**A wanted ionisation energy among films with (11-20) faces**

Question: which of 8 films with (11-20) faces reaches an ionisation energy of 2.9 eV, within 0.1 eV? I answer it one calculation at a time, with HSE06@PBE in GPAW 26.7.0. I relaxed all crystal structures with PBEsol before these calculations. The band gap of every candidate is already known from earlier calculations. I list them here.

```json
[
  {"candidate": "MgZn2HgS4(11-20)", "crystal structure": "P3m1", "film": "5.9 Å", "band gap (eV)": 3.23},
  {"candidate": "ZnS(11-20)", "crystal structure": "P6_3mc", "film": "9.5 Å", "band gap (eV)": 3.78},
  {"candidate": "MgZnO2(11-20)", "crystal structure": "–", "film": "8 Å, Zn at the surface", "band gap (eV)": 3.68},
  {"candidate": "ZnHgS2(11-20)", "crystal structure": "R3m", "film": "5.9 Å", "band gap (eV)": 2.54},
  {"candidate": "CdPbSe2(11-20)", "crystal structure": "R-3m", "film": "8.3 Å", "band gap (eV)": 1.61},
  {"candidate": "ZnSiN2(11-20)", "crystal structure": "P3m1", "film": "7.6 Å", "band gap (eV)": 2.53},
  {"candidate": "Al2BAs3(11-20)", "crystal structure": "P3m1", "film": "7.6 Å", "band gap (eV)": 1.47},
  {"candidate": "K4PdPt(11-20)", "crystal structure": "R-3m", "film": "5.4 Å", "band gap (eV)": 1.23}
]
```

Earlier results for films with (11-20) faces show that those with a larger band gap mostly have a higher ionisation energy. I use this to choose candidates.

Al2BAs3(11-20) comes first. It gives 5.5 eV.

Too high. Moving to a smaller band gap, the next choice is K4PdPt(11-20) (1.23 eV), which yields 2.9 eV.

That matches 2.9 eV, so the search ends here.